The maximum zone-centre phonon frequency without LO shift of 10 crystals of three elements is to be calculated with PBE+D3(BJ) in GPAW, one candidate at a time, until one meets 352.0 cm⁻¹ within 10.0 cm⁻¹. Earlier calculations provide the mean nearest-neighbour distance for every candidate, as summarised below.

| candidate | structure | mean nearest-neighbour distance (Å) |
|---|---|---|
| Cd2AsI | P3m1 | 2.68 |
| In3SbP2 | P3m1 | 2.59 |
| GaTlS2 | P-6m2 | 2.49 |
| Sb2TeSe2 | R-3m | 2.88 |
| In2SeS | P6_3mc | 2.59 |
| GaInTe2 | P-6m2 | 2.69 |
| ZnGeN2 | R3m | 1.89 |
| In2PBr | Pmn2_1 | 2.66 |
| Pb2CO2 | I-4m2 | 2.16 |
| In2Te2S | R-3m | 2.86 |

Earlier results for crystals of three elements show that those with a larger mean nearest-neighbour distance mostly have a lower maximum zone-centre phonon frequency without LO shift, and this guided the choice of candidates.

For the first candidate, Sb2TeSe2, the calculation gives 192.2 cm⁻¹. The value falls short of the target, so the next candidate has a smaller mean nearest-neighbour distance. This is In3SbP2, with 2.59 Å, and it gives 316.6 cm⁻¹. A linear estimate from the last two results places the target near a mean nearest-neighbour distance of 2.51 Å, so we take GaTlS2, the closest remaining candidate at 2.49 Å, which yields 331.8 cm⁻¹. Since the result lies below the target, we turn to a crystal with a smaller mean nearest-neighbour distance, namely Pb2CO2 (2.16 Å), which yields 541.6 cm⁻¹. Taken together, the results so far and the rule that guided the search place the wanted crystal at a mean nearest-neighbour distance between 2.16 Å and 2.49 Å, yet none of the candidates still untried falls in that interval. The closest result came from GaTlS2, at 331.8 cm⁻¹, and the search ends here after four runs.